### Data on Si2GeN4 (Pm): pressure and the resulting minimum direct gap

Runs with B3LYP in VASP 6.6.1 are used to find the pressure at which Si2GeN4 (Pm) has a minimum direct gap of 6.070 eV, to within 0.020 eV. The geometries were taken from an earlier relaxation with PBEsol. Calculations are available only at the following settings: 0, 5, 10 and 15 GPa.

A first calculation at 0 GPa gives 5.619 eV. With the first value too low at an end of the available range, all remaining settings lie on one side of it. Next comes 10 GPa, at which the result is 6.001 eV. The last step went the right way but not far enough, so the next run is at 15 GPa. It gives 6.082 eV. As this falls within the tolerance, the search is complete. By interpolation, the value would be exactly 6.070 eV at about 14.26 GPa.